At which strain along [110] under uniaxial stress does the band gap of GaAs (zinc blende) reach 0.28 eV, within 0.01 eV? Calculations with PBE+D3(BJ) in Quantum ESPRESSO answer this. Runs can be made at 0, +1, +2 and +3 % only.

The first run, at 0 %, gives 0.42 eV.

A result that is too high at an extreme setting leaves settings on one side only. The search therefore continued with +1 %. This run gave 0.35 eV.

The last two runs define a straight line. It meets the target at about +2.0 %. The next run is at +2 %, the nearest setting. The result is 0.28 eV.

This is close enough to the target. The search took three runs in all.

The following table summarizes the runs. Their order is the order in which they were made.

| strain (%) | band gap (eV) |
|---|---|
| 0 | 0.42 |
| 1 | 0.35 |
| 2 | 0.28 |